TiSiGe (F222): volume per atom as controlled by strain along [001] under uniaxial stress

Target: a volume per atom of 15.08 Å³ ± 0.01 Å³ for TiSiGe (F222). The setting varied is strain along [001] under uniaxial stress, and each run is a PBE calculation in CP2K. The available settings are limited to -3, -2, -1 and 0 %.

The first run, at 0 %, gives 15.33 Å³. It is known that stretching a crystal usually gives it more volume. As the value at this point was too high, −2 % was chosen next and returned 15.15 Å³. Drawing a straight line through the last two results puts the target near −2.8 %. At −3 %, the nearest setting available, the value is 15.07 Å³. This meets the target within the tolerance, and the search finished after three runs.